The question: which of 12 crystals that contain zinc has a bulk modulus of 43.05 GPa, within 5.00 GPa? We calculate the bulk modulus with SevenNet-l3i5+D3(BJ) in SevenNet 0.13.0, one candidate at a time. Earlier calculations give us the formation energy of every candidate, listed below.

| candidate | formation energy (eV/atom) |
|---|---|
| ZnS (P6_3mc) | −0.875 |
| HfZn2SiO6 (R3) | −2.406 |
| ZnAlTlO4 (R3m) | −1.729 |
| MgZnHgTe3 (C222) | −0.425 |
| Mg3ZnSi2Sn2O12 (P1) | −2.287 |
| ZnO (zinc blende) | −1.445 |
| Mg3ZnF8 (Pmmm) | −3.296 |
| Zn3CdHg2Se6 (Cm) | −0.456 |
| Zn2GePbP4 (I-4) | −0.061 |
| ZnSiO3 (Imm2) | −2.139 |
| Zn3AlGaO6 (R3m) | −1.904 |
| MgZnF4 (I4_1md) | −2.981 |

For crystals that contain zinc, earlier results suggest a simple rule: a higher formation energy mostly means a lower bulk modulus. We follow it here.

The first candidate, Zn3CdHg2Se6, comes out at 54.25 GPa. Too high, so we move to a higher formation energy and try MgZnHgTe3 (−0.425 eV/atom), which gives 41.28 GPa. Close enough to 43.05 GPa. This crystal is the one we were after.